**Among crystals that contain selenium: which crystal has the maximum zone-centre phonon frequency without LO shift we need**

We have 12 crystals that contain selenium to choose from. We want one with a maximum zone-centre phonon frequency without LO shift of 290 cm⁻¹, give or take 8 cm⁻¹. Each candidate is calculated in turn with MACE-MPA-0 in MACE. For each candidate we already know the mean atomic mass. The table lists it.

```
candidate            mean atomic mass (u)
Au4TeSe5 (I4/m)                    131.03
Sn2Pb3Se4S (Cm)                    120.70
Nb2Se5 (Pbam)                       82.95
LaTlSeS (R3m)                      113.58
Hf3SnSe8 (P2)                      107.16
Cd5PbTe5Se (P3m1)                  123.85
InSbSe3 (Immm)                      94.70
ZnCo2Se4 (spinel)                   71.30
GeSe2 (I-42d)                       76.86
Ba2ZnSeO6 (Fm-3m)                   51.50
Ga3AuAs2Se2 (P-4m2)                 89.24
CdCu2SiSe4 (Ama2)                   72.93
```

Earlier results give us a rule of thumb for crystals that contain selenium. When the mean atomic mass is higher, the maximum zone-centre phonon frequency without LO shift is mostly lower. This guides which candidate we try.

First up is LaTlSeS, with a maximum zone-centre phonon frequency without LO shift of 195 cm⁻¹.

This is too low, so we go to a crystal with a lower mean atomic mass. That is InSbSe3, with 94.70 u. Its result is 153 cm⁻¹.

The result for InSbSe3 moved away from the target. That goes against the rule of thumb. So the mean atomic mass is not all that counts. The search goes on. We are below the target. So we look for a lower mean atomic mass. ZnCo2Se4, at 71.30 u, gives 287 cm⁻¹.

It meets the target within the tolerance. We have found our crystal.